Problem: which of 10 crystals with the Heusler structure has a bulk modulus of 166.4 GPa, within 3.0 GPa? I calculate the bulk modulus with LDA in GPAW, one candidate at a time.

Here is the volume per atom of each candidate as known from earlier calculations.

| candidate | volume per atom (Å³) |
|---|---|
| ScGaCu2 | 13.713 |
| HfInAg2 | 17.937 |
| TiTaMo2 | 15.417 |
| Ti2MnCr | 12.625 |
| Cd2AgAu | 17.462 |
| HfGaNi2 | 13.132 |
| TiAlCu2 | 12.829 |
| ScNi2Sn | 14.180 |
| AlFe2Sn | 12.581 |
| TiGaNi2 | 11.917 |

In earlier results for crystals with the Heusler structure, the bulk modulus is mostly lower when the volume per atom is larger. This tells me which candidate to try. First I calculate ScGaCu2: 133.6 GPa. To bring the value up I need a smaller volume per atom, so I calculate TiGaNi2 (11.917 Å³) and find 205.3 GPa. The straight line through the last two results crosses the target at a volume per atom of about 12.891 Å³. I therefore calculate TiAlCu2 (12.829 Å³), which gives 161.5 GPa. A straight line through the last two results puts the target at a volume per atom of about 12.727 Å³. Of the crystals left, Ti2MnCr comes nearest (12.625 Å³), and it gives 201.0 GPa. After four runs, the results and the rule that guided the search place the wanted crystal at a volume per atom between 12.625 Å³ and 12.829 Å³. None of the candidates I have not yet tried has a volume per atom in that range, so the search ends without a match. The closest result I obtained was that of TiAlCu2, at 161.5 GPa.